The search looks for the pressure that brings the volume per atom of AgAsSe2 (R-3m) to 21.458 Å³ within 0.030 Å³, using SevenNet-l3i5 calculations in SevenNet. Calculations can be run at 0, 0.5, 1, 1.5 and 2 GPa and at no other settings.

Run 1 at 2 GPa: 21.310 Å³. So far the value is too low. Given that pressure lowers the volume per atom, 1.5 GPa is run next and produces 21.460 Å³. The tolerance is met, which completes the search after two runs. Interpolated setting for exactly 21.458 Å³: about 1.507 GPa.